### The biaxial strain in the (001) plane at which Ba2ZrTiO6 (Pmm2) reaches a desired density

At which biaxial strain in the (001) plane does the density of Ba2ZrTiO6 (Pmm2) reach 5.88 g/cm³, within 0.01 g/cm³? Calculations with WC in SIESTA answer this. Each candidate setting must come from this list: 0, +1, +2 and +3 %.

Starting at 0 %, we get 6.12 g/cm³. The value so far is too high. Since stretching a crystal usually lowers its density, the next run moves to +1 %, which gives 6.04 g/cm³. A linear estimate from the last two results points to about +3.0 %. We run the closest setting, +3 %, and get 5.88 g/cm³. That is within the tolerance, so the search stops here.